Which biaxial strain in the (001) plane gives Al4AsP3 (Cm) the required mean nearest-neighbour distance

The task is to find the biaxial strain in the (001) plane at which the mean nearest-neighbour distance of Al4AsP3 (Cm) reaches 2.404 Å, within 0.001 Å. PBE calculations in VASP provide the answer. The available runs cover 0, +1.2, +2.4 and +3.6 % and no settings in between.

Starting at 0 %, the result is 2.392 Å. The current result is too low, and stretching a crystal usually moves its atoms apart. The search therefore tries +2.4 % next and obtains 2.412 Å.

The straight line through the two latest runs hits the target at about +1.4 %. We take +1.2 %, the nearest setting, and obtain 2.404 Å. This is close enough to 2.404 Å to meet the tolerance, so no further runs follow.